### Adjustment of share of C replaced by P to obtain a given lattice parameter c in Zr3Ta4C7 (C2/m)

At which share of C replaced by P does the lattice parameter c of Zr3Ta4C7 (C2/m) come to 7.989 Å, within a tolerance of 0.008 Å? This is established through calculations with r2SCAN using VASP 6.6.1. Results can be obtained at 0, 4.76, 7.14 and 14.29 %, and at no other settings.

The first run, at 14.29 %, gives 8.093 Å. Because the initial run employed an extreme setting and its result exceeded the target, the search can continue in one direction only. The setting 4.76 % is taken next and yields 7.971 Å.

The last two runs, joined by a straight line, indicate the target at roughly 6.2 %. The closest setting that can be used is 7.14 %, where the result is 7.990 Å. The value falls within the accepted tolerance, which brings the search to an end after three runs.